The search covers 12 sheets that contain hafnium. Target: an ionisation energy of 6.40 eV, tolerance 0.04 eV. Each candidate is calculated separately with LDA in GPAW 26.7.0. Structures: relaxed in advance with PBE+D3(BJ), not with the method used for these values.

Known band gaps of the candidates, from earlier calculations, are as follows.

```
candidate                   form  band gap (eV)
LiHf2CuSe5              2 layers          0.259
Hf3Se2S4                2 layers          0.522
ZrHf2S6                 4 layers          0.859
Zr2HfSe6                2 layers          0.222
Hf4Se3S5                2 layers          0.573
HfSeS                   4 layers          0.444
ZrHfS4                  3 layers          0.859
Zr3HfS8             single layer          0.972
HfO2                single layer          4.684
ZrHf2Se3S3              2 layers          0.405
HfSe2       parallel, Se over Se          0.224
HfS2                    5 layers          0.852
```

Among sheets that contain hafnium, band gap and ionisation energy mostly rise together in earlier results: a larger band gap goes with a higher ionisation energy. The search uses this. The search starts with ZrHf2S6, which gives 6.47 eV. To bring the value down, a crystal with a smaller band gap is taken: HfS2, at 0.852 eV. Its result is 6.40 eV. This is the crystal sought, and the search ends.